# Finding the strain along [11-20] under uniaxial stress that gives Si6SnC7 (R3m) a chosen volume per atom

The task is to find the strain along [11-20] under uniaxial stress at which Si6SnC7 (R3m) has a volume per atom of 11.448 Å³. A deviation of 0.020 Å³ is allowed. Each run uses PBE in VASP. Settings in between cannot be run. The allowed settings are -1.5, 0, +1.5 and +3 %.

A first run at 0 % gives 11.285 Å³. The last result was too low. The next step follows from the fact that stretching a crystal usually gives it more volume. We therefore try +1.5 %. The run gives 11.402 Å³.

The step went in the right direction. It was not large enough. At +3 % we get 11.516 Å³. The settings +1.5 % and +3 % sit next to each other, and 11.448 Å³ lies between their results. The tolerance is not met by either. The nearest result is 11.402 Å³, from +1.5 %. A straight line through both results crosses 11.448 Å³ at about +2.1 %.